**Which pressure gives CaClF (P4/nmm) the mean nearest-neighbour distance we want**

Goal: find the pressure at which the mean nearest-neighbour distance of CaClF (P4/nmm) is 2.5351 Å, give or take 0.0030 Å. The calculations are done with PBE in GPAW. Only a fixed set of settings is available for runs, namely 0, 2, 4 and 6 GPa.

We start at 0 GPa and get 2.5771 Å. Given that pressure usually brings the atoms closer together, and with the last value too high, the search moves on to 2 GPa. That run gives 2.5567 Å.

From a straight line through the last two points, the target should be at roughly 4.1 GPa. At 4 GPa, the nearest setting, we get 2.5371 Å. The target of 2.5351 Å is met within the tolerance, and the search ends here.